Goal: a density of 14.008 g/cm³ (tolerance 0.020 g/cm³) for WMo (Cmmm), by adjusting the biaxial strain in the (010) plane. Method: LAK in VASP 6.6.1. The available settings are limited to -1.5, -0.75, 0, +0.75 and +1.5 %, and I have no runs at any other value.

Starting point: +1.5 %, result 13.897 g/cm³. The last value was too low. Because stretching a crystal usually lowers its density, I chose 0 % for the next run, and it gave 14.136 g/cm³.

A straight line through the last two runs reaches the target at about +0.80 %. The nearest available setting is +0.75 %, which gave 14.014 g/cm³. The result lies within the tolerance of the target, so no further runs are needed.